## Finding the strain along [111] under uniaxial stress at which MgO (rock salt) reaches a given band gap

This search looked for the strain along [111] under uniaxial stress that brought the band gap of MgO (rock salt) to 5.59 eV, with a tolerance of 0.01 eV, using HLE17 in VASP 6.6.1. Before these calculations, the structures had been relaxed with r2SCAN. Only the settings 0, +0.5, +1 and +1.5 % were available for the runs.

At +1 %, the first run gave 5.54 eV. As the value fell short of the target and one run could not show the direction, a second run was made at +0.5 %. It returned 5.59 eV. The result lay close enough to the target of 5.59 eV, so the search stopped here.